**Finding the strain along [110] under uniaxial stress that gives Zr3GeO8 (I-42m) a chosen transverse strain**

We want the strain along [110] under uniaxial stress that brings the transverse strain of Zr3GeO8 (I-42m) to -0.62 %, to within 0.06 %. Calculations with PBE in Quantum ESPRESSO are used to find it. Calculations are available only at the following settings: -2, -1, +1 and +2 %.

At -2 %, the first calculation gives 0.69 %. So far the result is too high, and a crystal that is stretched in one direction usually shrinks across it. The search therefore moves to -1 %, on the side that corrects this, and obtains 0.34 %. A straight line through the last two runs reaches the target at about +1.7 %. The nearest setting available is +2 %, which gives -0.61 %. That is close enough to -0.62 % to fall within the tolerance, and the search stops after three runs.